Effect of biaxial strain in the (0001) plane on the density of states near the Fermi level of IrMo (R-3m)

Calculations with r2SCAN, performed in the unnamed plane-wave code, are used to determine the biaxial strain in the (0001) plane at which IrMo (R-3m) attains a density of states near the Fermi level of 0.792 states/eV per atom, within 0.005 states/eV per atom. The admissible settings for a run are limited to 0, +1.5, +3 and +4.5 %.

A first calculation at 0 % gives a value of 0.753 states/eV per atom. The value from the first run was too low, and that run already used an extreme setting. So the search can only go one way. +3 % comes next and gives 0.793 states/eV per atom. As this is within the tolerance of the target value, no further runs were made. The search required two runs.